Sr2ZrO4 (I4/mmm): the share of Sr replaced by Ba required for a given band gap

The question was at which share of Sr replaced by Ba the band gap of Sr2ZrO4 (I4/mmm) reaches 3.606 eV, within 0.007 eV. It was answered by calculations with r2SCAN in VASP 6.6.1. Runs can only be carried out at the following settings: 0, 25, 50, 75 and 100 %.

A first run was made at 25 % and gave 3.731 eV. Too high a value was obtained, and one run does not show which way to go. A second run at 75 % gave 3.656 eV.

The direction was right but the step too short, so the search went on to 100 %, which gave 3.602 eV. The target of 3.606 eV is met within the tolerance, so no further runs were needed. Exactly 3.606 eV would be obtained at about 98.1 %, as estimated by interpolation between the runs.